# Which of the crystals of space group P4mm that contain fluorine reaches the wanted density of states near the Fermi level

Using VASP with PBE+D3(BJ), the workflow calculates the density of states near the Fermi level of 8 crystals of space group P4mm that contain fluorine one by one until it finds a value of 0.09 states/eV per atom, within 0.01 states/eV per atom. Each candidate's mean nearest-neighbour distance has been calculated before, and the table below summarizes these results.

```
candidate,mean nearest-neighbour distance (Å)
AgSbBr2F2,2.4820
GaCuCl2F2,2.1626
CuSbBr2F2,2.3698
CuSbI2F2,2.4308
ScCuBr2F2,2.2945
AuSbBr2F2,2.5124
InCuCl2F2,2.2770
CuSbCl2F2,2.2996
```

Among crystals of space group P4mm that contain fluorine, earlier results show that those with a larger mean nearest-neighbour distance mostly have a lower density of states near the Fermi level. This guides the choice of the next candidate.

Starting the search, ScCuBr2F2 is calculated first and gives 0.16 states/eV per atom.

Since the result lies above the target, a crystal with a larger mean nearest-neighbour distance is taken next: AgSbBr2F2, at 2.4820 Å, which gives 0.09 states/eV per atom.

This crystal satisfies the target within the tolerance, which ends the search after two runs.